The goal is a volume per atom of 12.21 Å³ for BaSr2Ti3O9 (P-3m1), within 0.02 Å³. We vary the biaxial strain in the (0001) plane and calculate with PBEsol in VASP. Calculations are available only at 0, +0.8, +1.6 and +2.4 %.

A first run at 0 % yields 12.07 Å³. Because stretching a crystal usually gives it more volume, a result that is too low points to +0.8 %. That setting gives 12.20 Å³. It matches the target of 12.21 Å³ within the tolerance. No further runs are needed.